Solution: choosing among crystals that contain hafnium by mean nearest-neighbour distance

Out of 10 crystals that contain hafnium, we want the one with a mean nearest-neighbour distance of 2.20 Å, within 0.03 Å. Calculations use PET-OMAD-S in UPET 0.3.1 and treat one candidate at a time. As a guide we use the mean atomic mass, known for all candidates and listed below.

```
candidate	structure	mean atomic mass (u)
HfTaMo2	P4/mmm	137.8
RbHfCuN2	P-4m2	71.1
HfAg2MoO6	R-3	58.6
HfAuSiP	P4/nmm	108.6
ScHfRu2	P4/mmm	106.4
ZrHfIn2	P2_1/m	124.8
HfVSiGe	Pmm2	82.5
MgHfIn2O6	P-3m1	52.8
Hf2SiGeO8	I-4m2	48.8
HfTi3Ni4Sn4	P-43m	86.0
```

In earlier work on crystals that contain hafnium, crystals with a higher mean atomic mass mostly had a larger mean nearest-neighbour distance. We rely on this trend, within crystals that contain hafnium, to pick the next candidate.

The first candidate is Hf2SiGeO8, and its mean nearest-neighbour distance comes out as 1.76 Å. As the value falls short of the target, the next candidate is chosen with a higher mean atomic mass. This is HfTi3Ni4Sn4 (86.0 u), which yields 2.55 Å. A straight line through the last two results puts the target at a mean atomic mass of about 69.5 u. Of the crystals left, RbHfCuN2 comes nearest (71.1 u), and it gives 2.27 Å. From the last two results, a linear estimate gives a mean atomic mass of about 67.4 u. Among the crystals not yet calculated, HfAg2MoO6 is closest with 58.6 u. Its result is 2.02 Å. The search ends here without a match. From the results so far and the rule we used to guide the search, the crystal we want should have a mean atomic mass between 58.6 u and 71.1 u, but none of the untried candidates falls in that range. The closest result was that of RbHfCuN2, at 2.27 Å.